We sought, among 14 crystals that contain aluminium, a crystal with a density of 4.2 g/cm³ to within 0.2 g/cm³. Candidates were calculated one after another with r2SCAN+rVV10 using the unnamed plane-wave code. Below, each candidate is listed together with its known mean atomic mass.

\begin{tabular}{lr}
\hline
candidate & mean atomic mass (u) \\
\hline
Al3Co (P4/mmm) & 35.0 \\
RbKAl2F8 (Cmmm) & 27.5 \\
Al2B4AsN5 (Cm) & 20.2 \\
MnAl (P4/mmm) & 41.0 \\
AlCuRh2 (P4/mmm) & 74.1 \\
Al2NiAg (Heusler) & 55.1 \\
Y2Al8Co (P4/mmm) & 41.1 \\
Y6AlN7 (C2/m) & 47.0 \\
Ta2Al3Pt (P6\_3/mmc) & 106.3 \\
Al3NiCuRu (Cmcm) & 50.7 \\
AlCuPd2 (P4/mmm) & 75.8 \\
AlInCu2O4 (P-3m1) & 41.6 \\
Al2CoRu (P4/mmm) & 53.5 \\
Al3Ni2Rh (P-3m1) & 50.2 \\
\hline
\end{tabular}

Earlier results establish a tendency within crystals that contain aluminium: those with a higher mean atomic mass mostly have a higher density. The candidates were chosen with this in mind.

1. For Ta2Al3Pt, the first candidate, the calculation yields 11.5 g/cm³.
2. To lower the result, we selected a crystal with a lower mean atomic mass: AlInCu2O4, at 41.6 u. Its calculation yields 5.9 g/cm³.
3. Fitting a straight line to the last two points, the target corresponds to a mean atomic mass near 22.0 u. Al2B4AsN5, at 20.2 u, is the nearest candidate left and yields 2.7 g/cm³.
4. Linear estimation from the two most recent results points to a mean atomic mass of about 30.2 u. Among the remaining crystals, RbKAl2F8, with 27.5 u, is closest and gave 3.5 g/cm³.
5. A straight line through the two most recent results meets the target at a mean atomic mass near 33.9 u. The nearest remaining candidate, Al3Co with 35.0 u, gives 4.2 g/cm³.

As this value matches the target within the tolerance, the search ends with this crystal, after five runs in total.